The task is to find the strain along [001] under uniaxial stress at which Na2AuP (Cmcm) has a minimum optical phonon frequency of 19.46 cm⁻¹, to within 0.80 cm⁻¹. The calculations use PBE in VASP 6.6.1. Keep in mind that runs are possible only at -0.5, 0, +0.5 and +1 %.

Our first calculation is at 0 %. It gives 29.92 cm⁻¹. The value is above the target, but one run does not show the direction. So we try +0.5 %, which gives 24.68 cm⁻¹. A linear estimate from the last two runs puts the target near +1.00 %. We run at +1 %, the closest available setting, and get 19.03 cm⁻¹. With this, we are within the tolerance of the target, and no further runs are needed.